**Biaxial strain in the (001) plane as a control on the mean nearest-neighbour distance of Ti3MoCN3 (Amm2)**

Calculations with GFN1-xTB in tblite 0.8.0 are used to determine the biaxial strain in the (001) plane at which Ti3MoCN3 (Amm2) has a mean nearest-neighbour distance of 2.0484 Å, to within 0.0020 Å. It should be kept in mind that the calculations were restricted to -3, -2, -1 and 0 %.

Starting at 0 %, the result is 2.0566 Å. The current value is too high, and the physics offers a clear guide here: stretching a crystal usually moves its atoms apart. Following this, the search turns to -2 %, where the value is 2.0346 Å.

A straight line through the last two runs reaches the target at about -0.7 %. The nearest available setting is -1 %, which gives 2.0486 Å. That result is close enough to the target, so no further runs are needed. In total the search took three runs.